At which strain along [001] under uniaxial stress does the volume per atom of AlAs (zinc blende) come to 23.78 Å³, give or take 0.02 Å³? We answer this with PBE runs in Quantum ESPRESSO. The available settings are limited to -2.4, -1.2, 0, +1.2 and +2.4 %, and the answer must be sought among these.

We started at 0 % and got 23.56 Å³. The value so far is too low. Since stretching a crystal usually gives it more volume, the next run uses +2.4 %, which gives 23.77 Å³. Close enough to 23.78 Å³, so we're done.